The goal is a density of 9.429 g/cm³ for Zr3Au (Pm-3n), within 0.020 g/cm³. We vary the biaxial strain in the (110) plane and calculate each setting with r2SCAN in VASP. The workflow accepts only -3, -2, -1 and 0 % as settings, so the answer has to come from this list.

Starting at 0 %, we obtain 9.343 g/cm³. The current value is too low. Physics tells us that stretching a crystal usually lowers its density. On that basis we pick -1 % next and get 9.440 g/cm³. The result falls within the tolerance, and we stop after two runs.